Crystals of four elements screened for a wanted band gap

This section identifies which of 12 crystals of four elements has a band gap of 3.72 eV, within 0.20 eV. We calculated candidates one by one with HSEsol in VASP. The crystal structures had been relaxed beforehand with PBE.

Below, the candidates are listed with their known mean atomic mass.

```
candidate           mean atomic mass (u)
Li2TiWO6 (R3)                      34.16
SnPb4SeS4 (I4mm)                  115.47
BaSrTi2O6 (R3m)                    41.67
Ba2LaNbO6 (Fm-3m)                  60.25
In3SbAsP (P3m1)                    95.35
K3AgSe2O8 (P-3m1)                  36.51
Cs4TaBiF12 (P-3m1)                 63.86
CaHfTeO2 (I4mm)                    75.63
MgCdSn2O6 (R3)                     47.01
W2MoSi4Ge2 (C2)                    80.14
La2ZrS2N2 (P-6m2)                  65.88
K2Au2GeSe4 (Fddd)                  95.63
```

For crystals of four elements, earlier results show that the band gap is mostly smaller where the mean atomic mass is higher. The search made use of this.

CaHfTeO2 was calculated first. It gives 0.58 eV. To raise the result, we chose Li2TiWO6, whose mean atomic mass is lower (34.16 u). This gives 4.27 eV. A linear estimate places the target near a mean atomic mass of 40.34 u. The closest remaining candidate is BaSrTi2O6, with 41.67 u, which gives 3.72 eV. The target is met by BaSrTi2O6, at 3.72 eV.